### Determination of the strain along [11-20] under uniaxial stress at which GaInP2 (P3m1) attains a prescribed band gap

This problem asks for the strain along [11-20] under uniaxial stress that brings the band gap of GaInP2 (P3m1) to 0.502 eV, within 0.010 eV. Each run is a PBEsol calculation in VASP 6.6.1. The settings for which runs can be made are limited to 0, +1, +2 and +3 %. Values between or beyond these cannot be calculated.

Starting at 0 %, the calculation gives 0.644 eV. The first run, at the extreme setting, gave a value that was too high, which leaves only one direction open. The run at +2 % comes next and yields 0.497 eV. This lies within the tolerance of the target value, and no further runs are needed.